Which pressure gives PdTe2 (CdI2 type) the wanted lattice parameter a

r2SCAN calculations in GPAW are used to find at which pressure the lattice parameter a of PdTe2 (CdI2 type) equals 4.061 Å, within 0.004 Å. The accessible settings are limited to 0, 2, 4 and 8 GPa, and no intermediate values can be run.

The search starts at 2 GPa, which gives 4.036 Å. So far the result is too low, and pressure usually shortens the lattice parameters. This points to 0 GPa as the next setting, which yields 4.061 Å. This is within the tolerance of the target, and the search ends.